Here the biaxial strain in the (001) plane is varied until the in-plane stress of ZnCdHgTe3 (Imm2) comes to −1.539 GPa, allowing 0.100 GPa either way. Each run is an r2SCAN calculation in VASP 6.6.1. Runs can be set up at -3, -1.5, +1.5 and +3 %, but not at any setting other than these.

A first run at +3 % comes out at 1.249 GPa. Here it helps to recall that more stretching needs more tensile stress. The value is currently too high, so the next run uses +1.5 % and gives 0.657 GPa. A straight line through the last two runs reaches the target at about −4.1 %. The nearest available setting is −3 %, which gives −1.552 GPa. That counts as a match for the target, and the search is finished after three runs.